Which biaxial strain in its plane gives InSiTe3 (single layer) a mean nearest-neighbour distance of 2.590 Å, within 0.002 Å? Runs with PBEsol in VASP settle it. You can run the calculation at -3, -1.5, 0, +1.5 and +3 %, but at no other setting.

Starting point: -1.5 %, giving 2.558 Å. The current result is too low. Because stretching a crystal usually moves its atoms apart, the step goes to +1.5 %. It gives 2.580 Å. The linear estimate from the last two runs is about +2.9 %, so the next run is at +3 %, the closest available setting: 2.591 Å. That meets the target 2.590 Å within the tolerance. Search complete after three runs.